# Which value of the pressure gives LiAgSb2F12 (R-3m) the required band gap

We want the pressure that brings the band gap of LiAgSb2F12 (R-3m) to 3.702 eV, with a tolerance of 0.010 eV. To find it, we run calculations with HSE06@PBE in GPAW 26.7.0 at several settings. All crystal structures were first relaxed with PBEsol, and the calculations were then done on those structures. For this exercise, a calculation can be done at 0, 2.5, 5, 7.5 and 10 GPa, but not in between or beyond these values.

The first run, at 0 GPa, gives 3.830 eV. We began at one end of the range and got a value above the target. The search can only continue in one direction now. Trying 5 GPa gives 3.646 eV. Using a linear estimate through the last two points gives about 3.5 GPa. The nearest setting is 2.5 GPa, and there the value is 3.697 eV. We are within the tolerance now, and the search stops.